We look for an electron affinity of 1.62 eV, within 0.10 eV, among 10 films with (010) faces. The candidates are calculated one after the other with revTPSS, run in VASP. A different method, PBEsol, was used to relax the structures first.

Earlier calculations give the band gap of each candidate. The table below lists these values.

```
candidate	crystal structure	film	band gap (eV)
Mg2SnO4(010)	Pbam	14.7 Å	3.170
Ta2O5(010)	Pmmn	19.5 Å	1.007
GaIn2As2P(010)	Cm	8.3 Å	1.245
TaAlO4(010)	C2/c	15.0 Å	3.153
Ga3SbAs2(010)	Imm2	18.5 Å	0.525
KCSN(010)	Pbcm	9.9 Å	4.428
GaHO2(010)	Pnma	7.4 Å	2.770
Y2Sc2InN5(010)	Immm	9.3 Å	0.746
Si2GeN4(010)	P2_1/m	4.5 Å	0.853
ZrHfO4(010)	–	7 Å, O at the surface	3.663
```

Earlier results for films with (010) faces show that those with a larger band gap mostly have a smaller electron affinity. We use this to guide the choice.

Our first calculation is for Y2Sc2InN5(010). The electron affinity is 2.85 eV. Too high. To bring the value down, we move to a larger band gap. The next candidate is GaHO2(010) with 2.770 eV, and it gives 3.87 eV. The rule of thumb fails for GaHO2(010). Its result lies further from the target, so the band gap does not tell the whole story. We go on. We are above the target, so the next crystal should have a larger band gap. ZrHfO4(010) fits, with 3.663 eV, and gives 2.11 eV. The value is above the target. We therefore choose KCSN(010), which has a larger band gap of 4.428 eV, and obtain 1.56 eV. We stop at KCSN(010). Its value of 1.56 eV meets the target of 1.62 eV, after four runs in total.